The aim is to find the biaxial strain in its plane at which the film height of GeSnSe2 (single layer) reaches 8.34 Å, within 0.01 Å. Calculations with rev-vdW-DF2 in Quantum ESPRESSO are used to answer this. At settings other than 0, +1.2, +2.4 and +3.6 %, no runs could be done.

The first run, at +1.2 %, gives 8.39 Å. Too high so far, and with only one run the direction is not known. A second run at +3.6 % gives 8.30 Å. From a straight line through the last two runs, the target should be reached near +2.5 %. The run at +2.4 %, the nearest available setting, gives 8.35 Å. The result lies close enough to 8.34 Å to count as a match, and the search stopped here.